Among 13 crystals of three elements, one is wanted with a density of 5.645 g/cm³, give or take 0.200 g/cm³. The density comes from PET-OMat-S calculations in UPET 0.3.1, run for one candidate at a time.

The table below gives the known mean atomic mass for each candidate.

```
candidate            mean atomic mass (u)
Cd2SeS (I2_12_12_1)                 83.96
Ta3NbPt2 (Pmc2_1)                  170.99
LaYN2 (P4/mmm)                      63.96
InSnTe2 (P4/mmm)                   122.18
Ga5As3N2 (C2)                       60.14
MgMnO2 (P3m1)                       27.81
ScZrGa2 (Pmmm)                      68.91
HfCo2Si (P4/mmm)                    81.11
Zn2HgS3 (P1)                        71.25
In2AsN (I-42d)                      79.64
CrAuTe2 (P-3m1)                    126.04
TlCu2Se2 (I4/mmm)                   97.88
Fe3Co2Pd (P4/mmm)                   65.30
```

Earlier results for crystals of three elements show that those with a higher mean atomic mass mostly have a higher density, which helps guide the choice.

The search starts with LaYN2, which gives 6.318 g/cm³. To bring the value down, a crystal with a lower mean atomic mass is needed. Ga5As3N2, with a mean atomic mass of 60.14 u, gives 5.546 g/cm³. So this is the crystal in question, and the search stops after two runs.